### Screening crystals of two elements for a target Debye temperature

Which of 11 crystals of two elements has a Debye temperature of 265.13 K, within 10.00 K? We calculate the Debye temperature one candidate at a time with LDA in CP2K.

The mean nearest-neighbour distance of each candidate is known from earlier calculations and is listed in the following table.

```
candidate,structure,mean nearest-neighbour distance (Å)
Ge7Sn,P-43m,2.457
Si7Ge,P-43m,2.340
CuO,wurtzite,1.889
SnS,Pnma,2.619
SiC,P-6m2,1.744
FeSe2,Pnnm,2.319
Si5Ge3,Amm2,2.352
ZrSe2,P2_1/c,2.632
SiGe3,P-4m2,2.389
Ni3Ge,Cu3Au type,2.465
ScBi,rock salt,2.937
```

Earlier results for crystals of two elements show that those with a larger mean nearest-neighbour distance mostly have a lower Debye temperature, and this guided the choice of candidates.

We begin with Si5Ge3, which gives 424.78 K. Since the result lies above the target, we turn to a crystal with a larger mean nearest-neighbour distance, namely SnS (2.619 Å), which yields 255.60 K. This is the crystal that was sought, and the search ends here.